Among 15 crystals that contain indium, we search for one with a band gap of 0.595 eV, within 0.090 eV. Candidates are calculated one at a time with PW91 in FLEUR MaX-R8.1. The underlying structures come from a prior relaxation with PBEsol. Each candidate's mean atomic mass is already available, as listed below.

\begin{tabular}{lrr}
\hline
candidate & structure & mean atomic mass (u) \\
\hline
GaIn3SbAs3 & Pm & 95.1 \\
InAu3 & Pmmn & 176.4 \\
Sc2AlInN4 & P2/m & 36.0 \\
LaSc2InO6 & R3 & 44.0 \\
ScIn3O6 & R32 & 48.5 \\
InAlSb2 & P3m1 & 96.3 \\
Al2InP3 & Imm2 & 43.6 \\
AlInAsP & Pmm2 & 61.9 \\
LuScInN3 & Imm2 & 62.8 \\
InCuPd2 & P-6m2 & 97.8 \\
Na3In3P2 & Pmmm & 59.4 \\
Nb2InC & P6\_3/mmc & 78.2 \\
NaInSe2 & R-3m & 73.9 \\
SrLiAlIn2P4 & P-42m & 52.8 \\
ScIn3N4 & P3m1 & 55.7 \\
\hline
\end{tabular}

Among crystals that contain indium, a higher mean atomic mass has mostly gone with a smaller band gap in earlier results. The search uses this as a guide.

The first candidate is Nb2InC, with a band gap of 0.000 eV. Too low, so we move to a lower mean atomic mass: ScIn3N4, with 55.7 u, gives 0.640 eV. The result meets the target of 0.595 eV within tolerance, and the search ends with this crystal after two runs.